Setting pressure so that YVBr2N2 (R3m) has the wanted volume per atom

This search concerns YVBr2N2 (R3m): which pressure gives a volume per atom of 17.35 Å³, within 0.03 Å³? Each run is a PBE+D3(BJ) calculation in VASP 6.6.1. Only the settings 0, 0.5, 1 and 1.5 GPa are available, so the search is limited to these values.

The search opens with a run at 0 GPa, which gives 17.94 Å³. The current value is too high. From physics, pressure lowers the volume per atom. That points us to 1 GPa, and the run gives 17.53 Å³. A straight line through the last two runs reaches the target at about 1.44 GPa. The nearest available setting is 1.5 GPa, which gives 17.37 Å³. The value lies within the tolerance of the target, so no further runs are needed.